# Finding the biaxial strain in the (001) plane that brings GaAs (zinc blende) to a chosen maximum zone-centre phonon frequency without LO shift

At which biaxial strain in the (001) plane does the maximum zone-centre phonon frequency without LO shift of GaAs (zinc blende) reach 270.1 cm⁻¹, within 0.5 cm⁻¹? Calculations with PBEsol in SIESTA answer this. We can compute the crystal only at -3, -2, -1 and 0 %.

At 0 %, the calculation returns 267.6 cm⁻¹.
No setting lies past the first one, and that first run gives a value that is too low. The search therefore turns to the remaining side and tries -2 %, which produces 273.1 cm⁻¹.
A straight line through the last two runs reaches the target at about -0.9 %. The nearest available setting is -1 %, and it gives 270.1 cm⁻¹.
That meets the target of 270.1 cm⁻¹ within the tolerance, so no further runs are needed.

The table below lists every run described above, in the order we carried them out.

```
strain (%)  max. phonon at Γ, no LO shift (cm⁻¹)
0                                          267.6
-2                                         273.1
-1                                         270.1
```